For TaNbN2 (Ama2), we look for the biaxial strain in the (100) plane that brings the in-plane stress to -6.941 GPa, within 1.000 GPa. Each run uses MACE-MPA-0 in MACE. The runs are limited to -1.6, -0.8, +0.8 and +1.6 %, and nothing in between.

We begin with +0.8 %, which gives 6.317 GPa.

Right now we are too high. Here the physics helps: more stretching needs more tensile stress. That points us to -0.8 %, which gives -6.502 GPa. That falls inside the tolerance around the target, and we are done after two runs.